# A target longitudinal speed of sound among crystals that contain aluminium

The question here is which of 10 crystals that contain aluminium has a longitudinal speed of sound of 6.286 km/s, within 0.200 km/s. The longitudinal speed of sound is calculated for one candidate at a time with PET-OMAD-S in UPET. Values of the mean nearest-neighbour distance, known from earlier calculations, are collected below for all candidates.

| candidate | structure | mean nearest-neighbour distance (Å) |
|---|---|---|
| AlGaB2N4 | R3m | 1.66 |
| Hf5Al2C3 | R-3m | 2.39 |
| AlGaIn2N4 | P-42m | 1.98 |
| Nb3Al8 | C2/m | 2.70 |
| TaVAl6 | Cmmm | 2.67 |
| AlGaRu2 | Heusler | 2.58 |
| YAlIn2N4 | P2/m | 2.21 |
| MgZnAl4O8 | F-43m | 1.92 |
| Hf2AlGa | Cmmm | 2.92 |
| GaAlP2 | P-4m2 | 2.36 |

Earlier results for crystals that contain aluminium show that those with a larger mean nearest-neighbour distance mostly have a lower longitudinal speed of sound. This guides the choice among the candidates. The first candidate is AlGaRu2, with a longitudinal speed of sound of 5.946 km/s. Since the value is too low, a crystal with a smaller mean nearest-neighbour distance is chosen next. This is Hf5Al2C3, with 2.39 Å, and it gives 5.042 km/s. Against the rule of thumb, Hf5Al2C3 lands further from the target, which shows that mean nearest-neighbour distance alone does not decide the outcome. The search goes on. With the value too low, AlGaIn2N4 follows, having a smaller mean nearest-neighbour distance of 1.98 Å. It gives 6.527 km/s. Since the value is too high, a crystal with a larger mean nearest-neighbour distance is chosen next. This is YAlIn2N4, with 2.21 Å, and it gives 6.421 km/s. Here the tolerance is met, and this crystal is the one that was looked for.